For BaSrO2 (P4/mmm), we search for the pressure that gives a density of 6.401 g/cm³, within 0.040 g/cm³. Each run uses rigid-ion Morse in LAMMPS. We can run the calculations only at 0, 3, 6 and 12 GPa.

Our first run uses 0 GPa and returns 5.606 g/cm³. With the value too low, we turn to 3 GPa, because pressure raises the density. This run gives 5.849 g/cm³.

Fitting a straight line to the last two runs puts the target near 9.8 GPa. We take 12 GPa, the closest setting, which yields 6.419 g/cm³. That is within the tolerance, so no further runs are needed.